The aim is to find, among 10 crystals of three elements, a crystal whose effective electron mass is 0.35 mₑ within 0.02 mₑ. Each candidate is calculated in turn with rSCAN in GPAW. Geometries come from a prior relaxation with r2SCAN+D3(BJ).

From earlier calculations, the band gap of every candidate is already known.

```
candidate	band gap (eV)
Ga2TeSe (P-6m2)	0.47
Al2TeSe (P-6m2)	1.16
ScAlSe3 (P3m1)	1.75
Mo2Se3S (P3m1)	0.81
Al2TeSe (R3m)	1.23
Ga2TeSe (R3m)	0.88
In2TeSe (P6_3mc)	0.54
GaInTe2 (P-6m2)	0.61
AlInTe2 (P-6m2)	0.99
BiClO (P4/nmm)	2.97
```

Earlier results for crystals of three elements show that those with a larger band gap mostly have a larger effective electron mass, and this guides the choice. Ga2TeSe (R3m) comes first. Its effective electron mass is 0.14 mₑ. The value falls short, so the next candidate has a larger band gap: ScAlSe3 (1.75 eV), giving 0.59 mₑ. By a straight line through the last two results, the target lies at a band gap of roughly 1.29 eV. Next is Al2TeSe (R3m) (1.23 eV), with a result of 0.39 mₑ. A straight line through the last two results puts the target at a band gap of about 1.13 eV. Of those left, Al2TeSe (P-6m2) comes nearest (1.16 eV), and it gives 0.56 mₑ. With Al2TeSe (P-6m2), the result moves away from the target despite its band gap. The rule of thumb is only a guide, and the search continues. Since the value is too high, AlInTe2 follows, with its smaller band gap of 0.99 eV. The result is 0.36 mₑ. Its result matches the target of 0.35 mₑ within the tolerance, and the search stops after five runs.